Controlling the mean nearest-neighbour distance of Cu4Ag3Pt (Pmm2) by biaxial strain in the (010) plane

Calculations with PBEsol in VASP 6.6.1 serve to find the biaxial strain in the (010) plane that brings the mean nearest-neighbour distance of Cu4Ag3Pt (Pmm2) to 2.6335 Å, to within 0.0020 Å. Calculations are available only at -0.75, 0, +0.75 and +1.5 %, so the answer must be chosen from these settings.

At 0 %, the starting point, the result is 2.6157 Å.

It is known that stretching a crystal usually moves its atoms apart. The present value is too low, so the search moves to +0.75 % and obtains 2.6347 Å.

This agrees with the target of 2.6335 Å within the tolerance, so the search ends after two runs.